**Target maximum zone-centre phonon frequency without LO shift of WSe2 (single layer) and the corresponding biaxial strain in its plane**

The task is to find the biaxial strain in its plane at which the maximum zone-centre phonon frequency without LO shift of WSe2 (single layer) reaches 302 cm⁻¹, to within 1 cm⁻¹. Calculations with GFN1-xTB in tblite 0.8.0 are used to answer it. Runs are limited to 0, +1, +2 and +4 %, and no intermediate settings are available.

A first calculation at 0 % yields 310 cm⁻¹.

Because the first setting was at the edge of the range and its value was too high, the remaining settings all lie in one direction. +2 % follows and returns 302 cm⁻¹.

That is close enough to the target, and the search stops at this point.